At which biaxial strain in the (0001) plane does the volume per atom of ZnGaPS (R3m) reach 19.221 Å³, within 0.020 Å³? We answer this with LDA calculations in GPAW. We can only run the calculation at -1.5, -1, -0.5 and 0 %. No other settings are available.

The first run, at 0 %, gives 19.352 Å³. So far the result is too high. Because stretching a crystal usually gives it more volume, the next setting is -1 %. It gives 19.078 Å³. The linear estimate from the last two runs is about -0.48 %. The closest setting we can use is -0.5 %. There the result is 19.215 Å³. The result lies within the tolerance of the target value. We stop.

The runs are summed up in the table that follows. They appear in the order in which they were made.

| strain (%) | volume per atom (Å³) |
|---|---|
| 0 | 19.352 |
| -1 | 19.078 |
| -0.5 | 19.215 |